**Matching a target ionisation energy within films that contain silver**

Which of 8 films that contain silver has an ionisation energy of 5.56 eV, within 0.06 eV? The ionisation energy is calculated with LAK in VASP, one candidate at a time. Before these calculations, the structures had been relaxed with a different method, PBE.

Earlier calculations have already determined the band gap of each candidate. These values are listed here.

```
candidate,crystal structure,film,band gap (eV)
InAgSe2(110),I-42d,6.6 Å,1.77
CuAgS(010),Cmcm,10.3 Å,0.75
K2TaAgS4(010),Fddd,10.1 Å,2.08
Li4AgCl5(100),I4/mmm,7.5 Å,3.72
Ag2CO3(001),P2_1/m,5.0 Å,1.82
Ag2SO4(001),Fddd,9.2 Å,1.87
NaAgCl2(110),–,"8 Å, Ag at the surface",2.77
Ag2O(111),Pn-3m,5.6 Å,0.85
```

For films that contain silver, earlier results indicate that a larger band gap mostly goes with a higher ionisation energy. The search uses this relation.

For NaAgCl2(110), chosen first, the result is 6.93 eV. Since the value exceeds the target, we turn to a crystal with a smaller band gap, Ag2O(111) (0.85 eV). Its result is 5.54 eV. With a result this close to 5.56 eV, this crystal is the one looked for, and the search is complete.